# Finding the biaxial strain in the (0001) plane at which Ti (P6/mmm) reaches a target Drude plasma energy

Finding the biaxial strain in the (0001) plane at which the Drude plasma energy of Ti (P6/mmm) is 3.524 eV, within 0.020 eV, took several PBEsol calculations in the unnamed code, which I describe below. The settings open to us are -1.5, -1, -0.5 and 0 %, and no other values can be run.

The first run, at −0.5 %, gave 3.360 eV. Since the result was too low and one point alone gives no direction, I added a run at −1.5 %, which came out at 3.651 eV.

On a straight line through the previous two points the target falls at about −1.06 %. Taking the nearest setting, −1 %, gave 3.535 eV. Since this lies within the tolerance, the search was complete after three runs.